## Locating a wanted mean nearest-neighbour distance among crystals of two elements

Which of 10 crystals of two elements has a mean nearest-neighbour distance of 2.543 Å, within 0.040 Å? The mean nearest-neighbour distance is calculated with TPSS in VASP, one candidate at a time.

The following table lists the candidates and their mean atomic masses, which are already known.

| candidate | mean atomic mass (u) |
|---|---|
| NbP (NiAs type) | 61.94 |
| SiC (wurtzite) | 20.05 |
| SiSn (P-6m2) | 73.40 |
| LaSe (rock salt) | 108.94 |
| SiC3 (R3m) | 16.03 |
| ZnCu (CsCl type) | 64.46 |
| CdPt (P4/mmm) | 153.75 |
| AgPt3 (Cu3Au type) | 173.28 |
| Si3Ge5 (P3m1) | 55.93 |
| WN (WC type) | 98.92 |

In earlier results for crystals of two elements, a larger mean nearest-neighbour distance is mostly found together with a higher mean atomic mass. This helps in picking the next candidate. For the first candidate, LaSe, the calculated mean nearest-neighbour distance is 3.047 Å. With the value too high, a candidate with a lower mean atomic mass follows. Si3Ge5, whose mean atomic mass is 55.93 u, gives 2.424 Å. According to a straight line through the last two results, a mean atomic mass of about 66.06 u should meet the target. The closest of the remaining crystals is ZnCu, with 64.46 u, which gives 2.525 Å. The crystal therefore meets the condition, and no further candidates need to be checked.